We search 12 crystals that contain tin for one with a basal-plane Drude plasma energy of 7.7 eV, within 0.1 eV. One candidate at a time is calculated with PBE in VASP. From earlier calculations, the Fermi velocity of every candidate is already known:

```
candidate,structure,mean Fermi velocity (×10⁵ m/s)
InCuAuSn,P3m1,10.2
CoNiSn2,P4/mmm,3.5
NiAuSnBi,P3m1,7.1
CuAuSnBi,P3m1,7.8
NiAgSn2,P-3m1,7.5
AuSn,NiAs type,11.3
InNiAuSn,P3m1,7.3
CoCuSnBi,P3m1,4.6
NiAuSnSb,P3m1,7.1
SnAs,I4mm,12.7
Sn2O,CdI2 type,8.8
Cu2AgSn,P-6m2,8.7
```

To decide which candidate to try, we use what is known about crystals that contain tin. Earlier results show that those with a higher Fermi velocity mostly have a higher basal-plane Drude plasma energy.

Starting with NiAuSnBi, we obtain 6.4 eV. The value is short of the target, so a crystal with a higher Fermi velocity comes next. For InCuAuSn, with 10.2 ×10⁵ m/s, the result is 7.6 eV. This result is within the tolerance, so this is the crystal being sought.